### Which of the crystals of space group P1 meets a set volume per atom

This search looked for a volume per atom of 12.15 Å³, within 0.70 Å³, among 16 crystals of space group P1. The volume per atom was computed candidate by candidate with PBEsol in VASP.

The candidates and their known mean atomic masses are listed below.

| candidate | mean atomic mass (u) |
|---|---|
| TaNb2W3 | 153.0 |
| ZnCu2SnTe3S | 90.8 |
| Mg3CdSi2Ge2N8 | 31.2 |
| Hg4TeSeS2 | 134.1 |
| Al4Cu4TeSe3S4 | 53.4 |
| Li2SnS2O | 35.5 |
| Zn2SnPbSb2As2 | 106.3 |
| MgZn5Hg2Te4S4 | 86.9 |
| Si6Ge3Sn3N16 | 34.5 |
| PdPt7Si7Ge | 108.8 |
| BaSr3Sn4O8 | 62.7 |
| La3Y3TaNbS14 | 63.9 |
| TeH2O3 | 29.6 |
| Ag4SiGeS6 | 60.4 |
| GaIn3Te3S | 103.6 |
| Zn2CdSe2S | 72.2 |

Among crystals of space group P1, a higher mean atomic mass had mostly gone with a larger volume per atom in earlier results. The search used this as a guide, within crystals of space group P1 only.

The first calculation, for La3Y3TaNbS14, returned 22.55 Å³. Since the value exceeded the target, TeH2O3 was chosen for its lower mean atomic mass of 29.6 u. Its result was 10.87 Å³. The last two results, joined by a straight line, pointed to a mean atomic mass of about 33.4 u. Among the remaining crystals, Si6Ge3Sn3N16 was closest at 34.5 u, giving 12.31 Å³. This crystal met the target, so the search stopped here.